This search targets a mean nearest-neighbour distance of 2.332 Å, within 0.001 Å, for RbKSn2O3 (R-3m). The variable is the biaxial strain in the (0001) plane, and SevenNet-0+D3(BJ) calculations in SevenNet supply each value. We restrict the runs to -1, -0.5, 0, +0.5 and +1 %, and no intermediate settings are computed.

The first run, at -1 %, gives 2.322 Å. The value so far is too low. Since stretching a crystal usually moves its atoms apart, the search moves to -0.5 %, which gives 2.328 Å.

A straight line through the last two runs reaches the target at about -0.17 %. The nearest available setting is 0 %, and it gives 2.334 Å. Neither -0.5 % nor 0 % brings the result within the tolerance, although the target of 2.332 Å lies between their values. The search therefore reports 0 % as the closest, with 2.334 Å, and estimates from a straight line between the two that the target lies at about -0.17 %.